One candidate at a time, calculations with PBE in SIESTA determine the density of states near the Fermi level until one of 15 crystals that contain ruthenium gives 0.58 states/eV per atom within 0.03 states/eV per atom. The table below gives the known mean atomic mass for all candidates.

<table>
<tr><th>candidate</th><th>mean atomic mass (u)</th></tr>
<tr><td>Ni3RuSi4 (Pm)</td><td>49</td></tr>
<tr><td>CaRu2PbO6 (I-42m)</td><td>55</td></tr>
<tr><td>CoNiRuSi6 (Imm2)</td><td>43</td></tr>
<tr><td>Ti2CuRu (P4/mmm)</td><td>65</td></tr>
<tr><td>Nb4Ru2CN (P-3m1)</td><td>75</td></tr>
<tr><td>NbRuPb2O6 (P4/mmm)</td><td>70</td></tr>
<tr><td>TiAlPtRu (P4mm)</td><td>93</td></tr>
<tr><td>NbNiRuSi2 (I-4m2)</td><td>62</td></tr>
<tr><td>Ru3W2 (I4/mmm)</td><td>134</td></tr>
<tr><td>NiIrRu2 (Pmm2)</td><td>113</td></tr>
<tr><td>Al4RhRu3 (Im-3m)</td><td>64</td></tr>
<tr><td>LaScRu2O6 (R3)</td><td>48</td></tr>
<tr><td>CoRuMo2 (P4/mmm)</td><td>88</td></tr>
<tr><td>GaRu (CsCl type)</td><td>85</td></tr>
<tr><td>Ta2CuRu (I4/mmm)</td><td>132</td></tr>
</table>

Among crystals that contain ruthenium, a higher mean atomic mass mostly goes with a higher density of states near the Fermi level, according to earlier results. The search uses this to choose candidates.

A calculation for Al4RhRu3, the first candidate, gives a density of states near the Fermi level of 0.71 states/eV per atom. Too high. A candidate with a lower mean atomic mass follows, namely Ni3RuSi4 at 49 u, and yields 0.23 states/eV per atom. A linear estimate from the last two results places the target near a mean atomic mass of 60 u. The closest candidate left is NbNiRuSi2, at 62 u, which yields 0.57 states/eV per atom. The search ends here, after three runs, with this crystal as the answer.